Which of 13 films with (10-11) faces has a surface energy of 2.222 J/m², within 0.080 J/m²? To answer this, the candidates are calculated one at a time with r2SCAN in VASP. For each candidate, the mean nearest-neighbour distance is already known from earlier calculations. The following table gives these values.

```
candidate,crystal structure,film,mean nearest-neighbour distance (Å)
BaCd2P2(10-11),P-3m1,10.3 Å,2.742
BeF2(10-11),P6_222,13.3 Å,1.513
MoB2(10-11),P6/mmm,6.1 Å,1.895
B6P(10-11),R-3m,9.5 Å,1.753
CdIr4(10-11),R-3m,7.1 Å,2.640
CaZn2P2(10-11),P-3m1,9.2 Å,2.464
TiO2(10-11),P6_222,3.9 Å,1.871
Al(10-11),R-3m,5.8 Å,2.576
Hf2SeN2(10-11),P-3m1,11.2 Å,2.205
GeSb2Te2Se2(10-11),R-3m,10.6 Å,2.711
BaSr4(10-11),R-3m,10.9 Å,4.227
Ba2N(10-11),R-3m,13.4 Å,2.646
CdTiO3(10-11),R-3,4.3 Å,1.885
```

For films with (10-11) faces, a larger mean nearest-neighbour distance mostly goes with a lower surface energy. The search uses this as a guide.

The search begins with B6P(10-11), which gives 3.508 J/m².

The result is too high. The next candidate is Ba2N(10-11), with a larger mean nearest-neighbour distance of 2.646 Å. It gives 0.289 J/m².

A straight line through the last two results puts the target at a mean nearest-neighbour distance of about 2.110 Å. Of the candidates left, Hf2SeN2(10-11) comes nearest, at 2.205 Å. It gives 2.217 J/m².

This crystal fits. Three runs were made in all.